Among 9 single layers, we look for one with an electron affinity of 3.772 eV, within 0.060 eV. We calculate candidates one by one with SCAN in VASP. The calculations start from crystal structures that r2SCAN has already relaxed. The table lists the band gap of every candidate, taken from earlier calculations.

| candidate | band gap (eV) |
|---|---|
| Pt3Te2Se2S2 | 0.93 |
| Sb2S2O | 2.19 |
| Al6Se5S | 2.28 |
| Hf2SeS3 | 1.33 |
| CdPb2Br6 | 3.37 |
| ZrHf2TiS8 | 1.14 |
| Tl2O | 1.12 |
| HfSeS | 1.01 |
| AlGaTe2 | 1.58 |

Among single layers, a larger band gap mostly goes with a smaller electron affinity, according to earlier results. This guides our next pick. Our first choice, Tl2O, yields 3.909 eV. That is too high, so we turn to a crystal with a larger band gap: Hf2SeS3, with 1.33 eV. It gives 5.030 eV. Against the rule of thumb, Hf2SeS3 leaves us further from the target, which shows the limits of the band gap as a guide. We need a lower value, so we choose Al6Se5S, with a larger band gap of 2.28 eV. Its result is 3.801 eV. That value matches the target, 3.772 eV, and the search ends after three runs.